For ZnGeN2 (Pna2_1), the question is which share of Ge replaced by Si brings the lattice parameter a to 5.283 Å, within 0.010 Å. Runs with PET-MAD-S 1.6 in UPET settle it. Only a discrete set of settings can be examined here, namely 0, 25, 50, 75 and 100 %.

At 25 %, the starting point, the result is 5.391 Å. Since the value is too high and a single run gives no direction, a further run follows at 50 %. It gives 5.339 Å. Drawing a straight line through the last two results, we expect the target at about 77 %. The closest setting we can use is 75 %. It gives 5.285 Å. The target of 5.283 Å is thus met within the tolerance, and the search ends.

All runs discussed so far are collected in the following table, in the order in which they were carried out.

| share replaced (%) | a (Å) |
|---|---|
| 25 | 5.391 |
| 50 | 5.339 |
| 75 | 5.285 |